Finding a crystal with a chosen substitution energy among bromine-doped crystals

Which of 9 bromine-doped crystals has a substitution energy of -0.15 eV, within 0.03 eV? To answer this, candidates are calculated one after another with PET-OMat-S+D3(BJ) in UPET 0.3.1. Values of distance to the site's neighbours from earlier calculations are collected for all candidates in the following table.

| candidate | crystal structure | defect | mean distance to neighbours (Å) |
|---|---|---|---|
| Ga4SeS3 | P3m1 | Br-doped, −2.4% biaxial strain in the (0001) plane, cell of 32 atoms | 2.581 |
| CdSe | rock salt | Br-doped, cell of 32 atoms | 2.941 |
| ZrSnSe2S2 | P3m1 | Br-doped, cell of 24 atoms | 2.883 |
| Zn2In2S5 | R3m | Br-doped, cell of 36 atoms | 2.430 |
| TiSnS4 | P-3m1 | Br-doped, −1.2% biaxial strain in the (0001) plane, cell of 24 atoms | 2.679 |
| WMo2Se3S3 | Cm | Br-doped, cell of 27 atoms | 2.590 |
| Bi3SbTe6 | R3m | Br-doped, cell of 30 atoms | 3.089 |
| MoTeS | – | Br-doped, sheet, cell of 36 atoms | 2.573 |
| SbSI | Pnma | Br-doped, cell of 24 atoms | 2.946 |

Among bromine-doped crystals, a larger distance to the site's neighbours has mostly come with a lower substitution energy in earlier results. The search used this to decide which candidate to try.

We start with Br-doped SbSI, which gives a substitution energy of -0.29 eV. Too low, so a crystal with a smaller distance to the site's neighbours is tried: Br-doped ZrSnSe2S2, at 2.883 Å, which gives -0.28 eV. The result is below the target, so we choose a crystal with a smaller distance to the site's neighbours, namely Br-doped TiSnS4 (2.679 Å). It gives -0.38 eV. Br-doped TiSnS4 moves the result away from the target instead of closer, so other factors besides the distance to the site's neighbours matter. The search goes on. Since the value is too low, the next candidate is Br-doped MoTeS, with a smaller distance to the site's neighbours of 2.573 Å. Its result is -0.16 eV. The search stopped here, since this crystal gives the required value within the tolerance.